Which of the crystals of space group P4_2/mnm comes closest to the wanted volume per atom

The search concerns 11 crystals of space group P4_2/mnm. The aim is to find one with a volume per atom of 6.86 Å³ ± 0.50 Å³, calculating the candidates one at a time with MACE-MPA-0 in MACE. The mean atomic mass of each candidate is already known and is listed below.

```
candidate  mean atomic mass (u)
Rb3PtO2                    80.6
CdBi2O6                    69.6
IrO2                       74.7
Nb2ZnSe6                   80.6
HgBi2O6                    79.4
In3Ru                     111.4
ZnBi2O6                    64.4
Be3B2O6                    13.2
MgO                        20.2
CaBi2O6                    61.6
SnO2                       50.2
```

Earlier results for crystals of space group P4_2/mnm show that those with a higher mean atomic mass mostly have a larger volume per atom. This guides the choice.

SnO2 is calculated first and gives a volume per atom of 12.53 Å³. To bring the value down, a candidate with a lower mean atomic mass is taken: MgO, at 20.2 u. The result is 12.70 Å³. The result for MgO moved away from the target, against the rule of thumb. The mean atomic mass is evidently not all that counts. The search continues. To bring the value down, a candidate with a lower mean atomic mass is taken: Be3B2O6, at 13.2 u. The result is 7.03 Å³. This crystal is the one sought, and the search ends.